We want to know at which strain along [110] under uniaxial stress the volume per atom of AgGaS2 (I-42d) comes to 21.453 Å³, allowing 0.010 Å³ either way. r2SCAN calculations in the unnamed plane-wave code will tell us. Keep in mind that runs exist for -1.2, 0, +1.2 and +2.4 % only.

The calculation at +2.4 % comes out at 21.638 Å³.

So far the value is too high. Since stretching a crystal usually gives it more volume, the next run uses 0 %, which gives 21.518 Å³.

Fitting a straight line through the last two runs gives about −1.3 % for the target. The next run is therefore at −1.2 %, the nearest available setting, and gives 21.448 Å³.

That is close enough to the target of 21.453 Å³, and we stop after three runs.